Among 10 crystals that contain nitrogen, we look for an effective electron mass of 0.265 mₑ with a tolerance of 0.010 mₑ. The effective electron mass of each candidate is calculated with r2SCAN in VASP, one at a time.

The table below lists the minimum direct gap for each candidate. These values come from earlier calculations.

| candidate | minimum direct gap (eV) |
|---|---|
| Sc3AlGaN5 (Cm) | 1.87 |
| ScGa2In3N6 (C2/m) | 1.96 |
| Hg2Ge2N3Cl3 (R3) | 0.62 |
| AlBN2 (P-4m2) | 3.63 |
| B4PN3 (P-43m) | 2.14 |
| Y3Sc2AlN6 (P3m1) | 1.38 |
| AlIn3N4 (R-3m) | 1.33 |
| Si2GeSn3N8 (Pm) | 1.72 |
| YGa3N4 (Cm) | 2.07 |
| Al4As2PN (I-4) | 1.33 |

For crystals that contain nitrogen, earlier results give a useful rule: when the minimum direct gap is larger, the effective electron mass is mostly larger too. The choice below follows this rule. Candidate 1 is Hg2Ge2N3Cl3, with a calculated effective electron mass of 0.134 mₑ. The result is below the target. The next choice is a crystal with a larger minimum direct gap: Si2GeSn3N8, at 1.72 eV. It gives 0.261 mₑ. This result is within the tolerance, so this is the crystal being sought.